Here I look among 12 crystals that contain hydrogen for one with a band gap of 4.71 eV within 0.20 eV, calculating each candidate in turn with PBE in the unnamed plane-wave code.

For each candidate I already know the mean nearest-neighbour distance from earlier calculations:

```
candidate	structure	mean nearest-neighbour distance (Å)
KNaH2S2	Pm	1.86
ScHF	half-Heusler	2.21
RbPH2O4	P2_1/c	1.46
NaZr2HO5	Cm	1.83
MgH4Cl2O2	C2/m	1.38
InHO2	Pmn2_1	1.45
NaHClF	R3m	1.60
YHO2	Pmn2_1	1.49
NaH2ClO	Cmcm	1.51
SrMgH4	Cmc2_1	2.01
SrLiTiH6	F-43m	1.97
TiH2	fluorite	1.92
```

I choose using a trend from earlier results for crystals that contain hydrogen: where the mean nearest-neighbour distance is larger, the band gap is mostly smaller.

The first candidate is KNaH2S2. Its band gap is 2.87 eV.

The result is below the target. Next I try NaHClF, whose mean nearest-neighbour distance is smaller (1.60 Å), and obtain 4.74 eV.

With this I have found the crystal for the target of 4.71 eV after two runs.